Picking a crystal by its transverse speed of sound from crystals of space group P-43m

The goal is a transverse speed of sound of 2.045 km/s, to within 0.100 km/s, among 13 crystals of space group P-43m. Candidates are calculated one after another with PBEsol in VASP 6.6.1. Previous calculations provide the mean nearest-neighbour distance for each candidate, shown in the table.

```
candidate    mean nearest-neighbour distance (Å)
B4SbAs3                                    2.107
Si4Ge3C                                    2.143
Li4Zn4SbP3                                 2.505
HfTi3Ni4Sn4                                2.552
LiBF4                                      1.504
Al4Sb3As                                   2.567
Hg4Se3S                                    2.600
Si3SnC4                                    1.940
NbAg3S4                                    2.396
Cu3SbTe4                                   2.693
K4SnS4                                     2.756
Si4GeSn3                                   2.499
Al4SbAs3                                   2.499
```

Earlier results for crystals of space group P-43m show that those with a larger mean nearest-neighbour distance mostly have a lower transverse speed of sound. This guides the choice of candidates. Hg4Se3S comes first and gives 1.348 km/s. The result is below the target. We move to a smaller mean nearest-neighbour distance and take NbAg3S4 (2.396 Å), which gives 1.836 km/s. The value falls short of the target, so the next candidate has a smaller mean nearest-neighbour distance. Si4Ge3C, at 2.143 Å, gives 4.056 km/s. Outcome after three runs: no hit. The expected range for the mean nearest-neighbour distance is 2.143 Å to 2.396 Å, and no candidate left untried lies in it. The value for NbAg3S4 came closest, at 1.836 km/s.